## Finding the pressure that gives TaNbO5 (C2/m) a chosen minimum direct gap

The question here is at which pressure the minimum direct gap of TaNbO5 (C2/m) reaches 1.82 eV, to within 0.01 eV. We answer it with PBEsol calculations in VASP. Runs were not possible at arbitrary settings. We could use 0, 2, 4 and 6 GPa and no others.

A first run at 4 GPa returns 1.94 eV. That is higher than we want. One run alone does not show which way the setting should change, so a second run follows at 2 GPa, giving 1.84 eV. We moved in the right direction but stopped short of the target. Going on to 0 GPa gives 1.82 eV. This result meets the target within the tolerance, so we stopped the search at this point.

The table below lists every run described above, in the order in which it was made.

| pressure (GPa) | minimum direct gap (eV) |
|---|---|
| 4 | 1.94 |
| 2 | 1.84 |
| 0 | 1.82 |